**Among crystals of three elements: which crystal has the formation energy we need**

We have 11 crystals of three elements to choose from. We want one with a formation energy of -1.375 eV/atom, give or take 0.100 eV/atom. Each candidate is calculated in turn with SevenNet-l3i5 in SevenNet.

Each candidate comes with a known mean atomic mass, listed here:

| candidate | mean atomic mass (u) |
|---|---|
| CdAuP3 (C2/m) | 80.46 |
| MnMoB8 (P2/m) | 23.74 |
| LuScO3 (P3m1) | 53.58 |
| SrCu2Ge2 (I4/mmm) | 71.99 |
| LaAlO3 (I4/mcm) | 42.78 |
| GaInSb2 (R3m) | 107.02 |
| KNbO3 (R3m) | 36.00 |
| Si2P2O (Cmc2_1) | 26.82 |
| NaBiO2 (R-3m) | 65.99 |
| CdGeAs2 (Aem2) | 83.72 |
| Al2NiRh (P4/mmm) | 53.89 |

We can lean on earlier results for crystals of three elements. In those, crystals with a higher mean atomic mass mostly had a higher formation energy. The choice follows this trend.

1. We begin with SrCu2Ge2 and get -0.373 eV/atom.
2. That is too high. So next we pick a crystal with a lower mean atomic mass: LuScO3, at 53.58 u. It gives -3.515 eV/atom.
3. The linear estimate from the last two results is a mean atomic mass of about 66.12 u. NaBiO2, at 65.99 u, is the nearest one left. Its result is -1.314 eV/atom.

The search is over after three runs: this crystal is the one we were looking for.